## Volume per atom among crystals of space group P3m1

Using PBEsol in VASP 6.6.1, the volume per atom of 12 crystals of space group P3m1 is calculated one candidate at a time until one lies within 0.900 Å³ of 27.652 Å³. The table below gives the known mean atomic mass of every candidate.

\begin{tabular}{lr}
\hline
candidate & mean atomic mass (u) \\
\hline
YScInN3 & 48.5 \\
Ga2InBiSb2 & 117.8 \\
Zn2Hg4Te3S3 & 117.7 \\
MgHgTe2 & 120.0 \\
Cu2SeO & 55.5 \\
AgHgI2 & 140.6 \\
AlGaBN3 & 24.9 \\
YIn4As3N8 & 55.3 \\
Al2InAsP2 & 50.9 \\
CaZn2CdO4 & 43.4 \\
CuAgIrRu & 116.2 \\
InAg & 111.3 \\
\hline
\end{tabular}

Earlier results for crystals of space group P3m1 show that those with a higher mean atomic mass mostly have a larger volume per atom. This trend guides the choice of candidates.

Starting with Ga2InBiSb2, the result is 31.609 Å³.

Above the target, the search moves to a lower mean atomic mass and takes CuAgIrRu (116.2 u). This gives 13.988 Å³.

Below the target, the search moves to a higher mean atomic mass and takes Zn2Hg4Te3S3 (117.7 u). This gives 27.655 Å³.

The crystal matches the target value 27.652 Å³ within the tolerance, which ends the search.